Which of 12 point defects in crystals that contain sulfur has a change in volume per atom of -0.937 %? A deviation of up to 0.100 % is accepted. The change in volume per atom is computed with r2SCAN+D3(BJ) in VASP 6.6.1, for one crystal after another. The following table lists the distance to the site's neighbours of each candidate. These values come from earlier calculations.

```
candidate   crystal structure                      defect  mean distance to neighbours (Å)
Ga3InS4                  P3m1  Cl-doped, cell of 32 atoms                            2.727
HfSn2SeS5                P3m1   P-doped, cell of 36 atoms                            2.612
W2SeS3                     Cm  As-doped, cell of 36 atoms                            2.528
Pt3Se5S                    Cm   P-doped, cell of 27 atoms                            2.398
Mo4TeSe5S2               P3m1   P-doped, cell of 36 atoms                            2.418
ZrHf2Se3S3               P3m1                    12.5% Nb                            2.572
In2SeS                     Pm  As-doped, cell of 32 atoms                            2.590
Ga2In2Te3S               P3m1  Pb-doped, cell of 32 atoms                            2.962
TaReMo2S8                Pmm2  Br-doped, cell of 24 atoms                            2.614
WSeS                     C2/m  Te-doped, cell of 24 atoms                            2.707
TiSn2Se3S3               P3m1                    12.5% Bi                            2.739
ZrHfTe2S2                  Pm                      25% As                            2.616
```

In earlier results for point defects in crystals that contain sulfur, the distance to the site's neighbours and the change in volume per atom mostly rise together. Candidates with a larger distance to the site's neighbours are therefore expected to have a larger change in volume per atom. This guides the choice. The search begins with P-doped HfSn2SeS5, which gives a change in volume per atom of -0.440 %. The target is lower than this result. The next choice is ZrHf2Se3S3 with 12.5% Nb, whose distance to the site's neighbours is smaller, at 2.572 Å. It gives -0.867 %. This crystal meets the tolerance. The search among candidates is complete.